## Which share of Hf replaced by Sn gives ZrHfS4 (P2/m) the wanted lattice parameter c

Goal: a lattice parameter c of 6.369 Å for ZrHfS4 (P2/m), within 0.002 Å, by choice of share of Hf replaced by Sn. The runs are done with PET-MAD-S 1.6+D3(BJ) in UPET. The choice of settings is limited to 0, 25, 50, 75 and 100 %.

Starting at 0 % gives 6.342 Å.

The first result, taken at an end of the range, was too low. This leaves only one direction open. Running with 25 % gives 6.348 Å.

The last step went the right way but not far enough. The next run, at 50 %, gives 6.352 Å.

Still on the same side of the target, we go on to 100 %. This gives 6.391 Å.

The last two runs define a line that meets the target near 72 %. Running at 75 %, the nearest setting, gives 6.370 Å.

The deviation from the target of 6.369 Å is within the tolerance, so no further runs are needed.

The following table summarizes every run in the order in which it was performed.

```
share replaced (%)  c (Å)
0                   6.342
25                  6.348
50                  6.352
100                 6.391
75                  6.370
```